The density of NaCoO2 (R-3m) as a function of pressure: locating a target value

The aim here is to find the pressure at which the density of NaCoO2 (R-3m) comes to 5.479 g/cm³, within 0.030 g/cm³. Each step is a PBE calculation run in SIESTA. Calculations are available only at 0, 5, 10, 15 and 20 GPa, so the answer has to be one of these settings.

A first calculation at 0 GPa yields 4.871 g/cm³. At present the result is too low. We know that pressure raises the density, and this points towards 5 GPa. That setting gives 5.041 g/cm³. From a straight line through the two latest points, the target should lie at roughly 17.9 GPa. A run at 20 GPa, the nearest setting to this, yields 5.460 g/cm³. This lies within the tolerance, so 5.479 g/cm³ counts as reached after three runs in total.